The question is which biaxial strain in the (001) plane brings the mean nearest-neighbour distance of Zn2SeS (P-4m2) to 2.417 Å, within 0.001 Å. Calculations with rVV10 in VASP 6.6.1 answer it. Runs are possible only at 0, +0.75, +1.5 and +2.25 %.

At 0 %, the first result is 2.408 Å. So far the result is too low. Since stretching a crystal usually moves its atoms apart, the next setting is +1.5 %. It gave 2.419 Å.

The target lies between the results at 0 % and +1.5 %. The next run is at +0.75 %, between the two. It gives 2.413 Å. Settings +0.75 % and +1.5 % are neighbours. Their results enclose 2.417 Å. Neither is within the tolerance. The nearest result belongs to +1.5 %: 2.419 Å. A linear estimate gives about +1.25 %.